Finding a wanted shear modulus among crystals that contain indium

Among 11 crystals that contain indium, one is sought whose shear modulus equals 32.90 GPa within 3.00 GPa. Each candidate is calculated in turn with PET-OMAD-S+D3(BJ) in UPET. From earlier calculations, the mean nearest-neighbour distance is known for every candidate. The values are shown below.

| candidate | structure | mean nearest-neighbour distance (Å) |
|---|---|---|
| NaSrIn3P4 | P-43m | 2.6176 |
| Sc3Al3In2N8 | Cm | 2.0713 |
| AlIn2Sb3 | C222_1 | 2.6885 |
| GaIn4Sb2As3 | Cm | 2.5820 |
| AlIn3Sb4 | Pmm2 | 2.7115 |
| AlGaIn2As2P2 | Fmm2 | 2.4245 |
| AlIn4As5 | R3m | 2.5530 |
| In6SbAs3P2 | P31m | 2.5746 |
| Na4VInO6 | Cm | 1.9654 |
| YScInN3 | Imm2 | 2.2667 |
| InP | wurtzite | 2.5196 |

Among crystals that contain indium, a larger mean nearest-neighbour distance has mostly gone with a lower shear modulus in earlier results, and the search makes use of this.

The first calculation is made for Sc3Al3In2N8 and yields 103.78 GPa. The value exceeds the target. The next choice is GaIn4Sb2As3, which has a larger mean nearest-neighbour distance of 2.5820 Å, and the calculation gives 23.52 GPa. A linear estimate from the last two results suggests a mean nearest-neighbour distance of roughly 2.5223 Å. The closest remaining candidate is InP (2.5196 Å), which yields 30.22 GPa. Since this result is within the tolerance of the target value, the search among the candidates is complete.